The question is which of 10 crystals of space group C2 has a volume per atom of 14.91 Å³, within 0.70 Å³. I calculate the volume per atom with PET-OMat-S in UPET, one candidate at a time. Here is the known mean atomic mass of every candidate.

\begin{tabular}{lr}
\hline
candidate & mean atomic mass (u) \\
\hline
Hf3TaSiGe & 136 \\
Ga2Ag2TeS3 & 72 \\
Mg3ZnC4N8 & 19 \\
V2MnCdO7 & 35 \\
Al2Ga3In4BSb10 & 98 \\
AlIn4Sb2As3 & 95 \\
Co3RuN & 58 \\
SnSiO4 & 35 \\
Ti2TaVSi6Ge2 & 53 \\
TiSi2O6 & 22 \\
\hline
\end{tabular}

Earlier results for crystals of space group C2 show that those with a higher mean atomic mass mostly have a larger volume per atom, and I use that to guide the choice. For AlIn4Sb2As3, the first candidate, the volume per atom comes out at 30.88 Å³. That is too high, so I take a crystal with a lower mean atomic mass next: Mg3ZnC4N8, whose mean atomic mass is 19 u. It gives 14.12 Å³. From the last two results, a straight line gives about 23 u for the mean atomic mass. I take TiSi2O6 (22 u), the nearest candidate left, and get 15.43 Å³. It falls within the tolerance, so this crystal is the one, found after three runs.